### On locating a prescribed maximum zone-centre phonon frequency without LO shift among crystals that contain hafnium

The following question is considered: which of 11 crystals that contain hafnium has a maximum zone-centre phonon frequency without LO shift of 618.0 cm⁻¹, within 20.0 cm⁻¹? The maximum zone-centre phonon frequency without LO shift is obtained with PET-OMAD-S in UPET, one candidate after another. The following table gives the mean atomic mass of the candidates, which is available before any calculation is made.

```
candidate   structure  mean atomic mass (u)
HfAlTlBi2       P-4m2                 165.6
Hf3SnS8         I-42m                  75.9
HfTiSi4          P2/c                  56.4
HfCu4S4         I-42m                  62.3
BaHfAg2Sb4       P4mm                 127.3
Hf3Ta2N5         C2/m                  96.7
HfVSiGe          Pmm2                  82.5
HfSi5N8            Pm                  30.8
ZrHf3Si4         Pmm2                  92.4
Hf2Zn3Rh3        P4mm                 107.7
HfWSiC            R3m                 100.6
```

The choice is guided by a trend seen in earlier results for crystals that contain hafnium: among them, a higher mean atomic mass mostly goes with a lower maximum zone-centre phonon frequency without LO shift.

As the first candidate, BaHfAg2Sb4 is taken. Its maximum zone-centre phonon frequency without LO shift comes out as 153.2 cm⁻¹. To raise the result, a crystal with a lower mean atomic mass is required, and HfTiSi4, with 56.4 u, is selected. It gives 395.3 cm⁻¹. This result is too low, so a crystal with a lower mean atomic mass is taken next: HfSi5N8, with a mean atomic mass of 30.8 u. It gives 1087.9 cm⁻¹. For a target of 618.0 cm⁻¹, the results and the rule of the search point to a mean atomic mass between 30.8 u and 56.4 u. None of the candidates not yet computed has a mean atomic mass in this range, and the search was therefore concluded after three runs. The closest result was that of HfTiSi4, at 395.3 cm⁻¹.